The search looks among 12 crystals of space group Immm that contain silicon for one with a shear modulus of 83.1 GPa, within 3.0 GPa. Candidates are calculated one by one with PBEsol in the unnamed code. Below is the formation energy of each candidate, taken from earlier calculations.

```
candidate    formation energy (eV/atom)
Ti2SiGeO8                         -2.66
SiGeSn6O16                        -1.82
Sc2AlSi2                          -0.76
Zr2AlSi2                          -0.82
SiGe3Sn4O16                       -1.80
TiNbSi2                           -0.54
Nb2CuSi2                          -0.58
SiGeSn2O8                         -1.91
NbWSi2                            -0.13
Nb2CoSi2                          -0.77
Mn3Fe6SiGe2                       -0.25
CoNi4Si10                         -0.50
```

For crystals of space group Immm that contain silicon, earlier results link the formation energy to the shear modulus: where the formation energy is higher, the shear modulus is mostly lower. The choice of candidates follows this. For SiGeSn2O8, the first candidate, the shear modulus comes out as 114.1 GPa. Since the value is above the target, Zr2AlSi2 is chosen for its higher formation energy of -0.82 eV/atom. Its result is 85.0 GPa. This crystal meets the target of 83.1 GPa, so the search stops here.